## Screening crystals that contain germanium for a chosen Debye temperature

The task is to find which of 13 crystals that contain germanium has a Debye temperature of 430.61 K, within 20.00 K. The Debye temperature is calculated for one candidate at a time, with PET-OMat-S+D3(BJ) in UPET.

The following table gives the mean nearest-neighbour distance of each candidate. The values come from earlier calculations.

| candidate | structure | mean nearest-neighbour distance (Å) |
|---|---|---|
| Si3Ge3N8 | C2 | 1.7632 |
| LiGeBSe4 | I-4 | 2.1776 |
| TiPtGe | half-Heusler | 2.5665 |
| MgCdGe2P4 | I-4 | 2.3814 |
| Mg2Ge2Sb3As | C2 | 2.5710 |
| Si6GeSn5 | P3m1 | 2.4847 |
| Mg2GeSnN4 | Pc | 1.9672 |
| Sr6GeO8 | Fm-3m | 2.2836 |
| Ca6GeO8 | Fm-3m | 2.1840 |
| Ru4SiGe3 | R3 | 2.4264 |
| Si3Ge6Sn5 | R3m | 2.5218 |
| MgGeAs2 | Pna2_1 | 2.4723 |
| Cs3LiGe4 | Pnma | 3.0002 |

The choice of candidates is guided by earlier results. For crystals that contain germanium, those with a larger mean nearest-neighbour distance mostly have a lower Debye temperature.

The first candidate is Ca6GeO8. Its Debye temperature comes out as 620.94 K.

Too high a value calls for a larger mean nearest-neighbour distance. The next candidate is Si3Ge6Sn5, at 2.5218 Å. The result is 284.18 K.

The straight line through the last two results points to a mean nearest-neighbour distance of about 2.3749 Å. The next candidate is MgCdGe2P4, at 2.3814 Å. Its value is 354.12 K.

The result is too low. So the search turns to a smaller mean nearest-neighbour distance. The choice is Sr6GeO8, at 2.2836 Å. Its result is 441.91 K.

The tolerance is met. The search ends after four runs.